Here we search 14 films that contain arsenic for one whose electron affinity comes to 3.65 eV within 0.05 eV. Calculations with HSE06@PBE in GPAW are run for one candidate at a time. Keep in mind that a different method, r2SCAN, was used to relax the crystal structures before these calculations were done.

Earlier calculations already give the band gap of each candidate, as listed in the following table.

<table>
<tr><th>candidate</th><th>crystal structure</th><th>film</th><th>band gap (eV)</th></tr>
<tr><td>CaBe2As2(11-20)</td><td>P-3m1</td><td>3.9 Å</td><td>2.8</td></tr>
<tr><td>AlInAsP(100)</td><td>Pmn2_1</td><td>8.2 Å</td><td>2.1</td></tr>
<tr><td>Al4SbAs3(010)</td><td>Cm</td><td>10.3 Å</td><td>1.3</td></tr>
<tr><td>RbAsF6(11-20)</td><td>R-3</td><td>11.4 Å</td><td>8.1</td></tr>
<tr><td>AlGaInAs3(11-20)</td><td>P3m1</td><td>8.2 Å</td><td>1.8</td></tr>
<tr><td>Ga3InAs2P2(010)</td><td>Cm</td><td>4.0 Å</td><td>2.4</td></tr>
<tr><td>AlGa4As5(100)</td><td>Imm2</td><td>4.0 Å</td><td>2.4</td></tr>
<tr><td>Ga2InAs2P(100)</td><td>Imm2</td><td>4.1 Å</td><td>2.4</td></tr>
<tr><td>Al2AsP(11-20)</td><td>R3m</td><td>7.9 Å</td><td>2.0</td></tr>
<tr><td>AlIn2Sb2As(010)</td><td>Imm2</td><td>13.2 Å</td><td>1.0</td></tr>
<tr><td>Ga6Sb2AsP3(100)</td><td>C2</td><td>12.3 Å</td><td>1.4</td></tr>
<tr><td>In3AsP2(11-20)</td><td>P3m1</td><td>6.3 Å</td><td>1.2</td></tr>
<tr><td>BAs(110)</td><td>zinc blende</td><td>11.8 Å</td><td>0.9</td></tr>
<tr><td>AlAs(001)</td><td>Pa-3</td><td>7.0 Å</td><td>2.4</td></tr>
</table>

A useful guide here comes from earlier results for films that contain arsenic. In these, a larger band gap is mostly found together with a smaller electron affinity, and we chose candidates accordingly.

1. First we calculate AlGa4As5(100), which gives 3.38 eV.
2. This is too low, so we next take a crystal with a smaller band gap: AlGaInAs3(11-20), whose band gap is 1.8 eV. It gives 3.69 eV.

This is the crystal we were looking for, so the search ends here after two runs.